## Following the volume per atom of WB (I4_1/amd) as the biaxial strain in the (001) plane changes, up to the target value

Here the task is to find which biaxial strain in the (001) plane gives WB (I4_1/amd) a volume per atom of 10.18 Å³, within 0.02 Å³, and r2SCAN calculations in VASP do the work. Now, runs can be done at -1.6, -0.8, 0, +0.8 and +1.6 %, but not at any other setting.

The first run is at −0.8 %, and it comes out at 10.27 Å³.
What we have so far is too high. Physics helps here: stretching a crystal usually gives it more volume. Following that, the next setting is −1.6 %, and it gives 10.19 Å³.
That result is within the tolerance, and the search ends.